Which of 10 crystals that contain niobium has a minimum direct gap of 3.542 eV, within 0.060 eV? I calculate the minimum direct gap with LAK in VASP 6.6.1, one candidate at a time. Before these calculations, the structures were relaxed with PBEsol.

The table gives the known mean atomic mass of each candidate.

| candidate | mean atomic mass (u) |
|---|---|
| NbAgS3 (R3c) | 59.4 |
| NaNbO3 (Amm2) | 32.8 |
| Nb2O5 (Pmmn) | 38.0 |
| NbCu3S4 (P-43m) | 51.5 |
| LiNbO3 (Amm2) | 29.6 |
| Ba3NbGa3Si2O14 (P321) | 43.2 |
| Na2TaNbO6 (P4/mmm) | 41.6 |
| RbNbO3 (Amm2) | 45.3 |
| SrZr2Nb2Pb2O12 (R-3m) | 55.9 |
| Li2NbSbO6 (R3) | 32.5 |

I chose candidates with this in mind: among crystals that contain niobium, earlier results show that the minimum direct gap is mostly smaller where the mean atomic mass is higher.

For NbAgS3, the first candidate, I get 0.652 eV.

Too low, so next comes Li2NbSbO6 with a lower mean atomic mass of 32.5 u, giving 3.746 eV.

A straight line through the last two results puts the target at a mean atomic mass of about 34.3 u. Of the remaining candidates, NaNbO3 comes nearest (32.8 u), and it gives 3.527 eV.

So this crystal is the one I was looking for, found after three runs.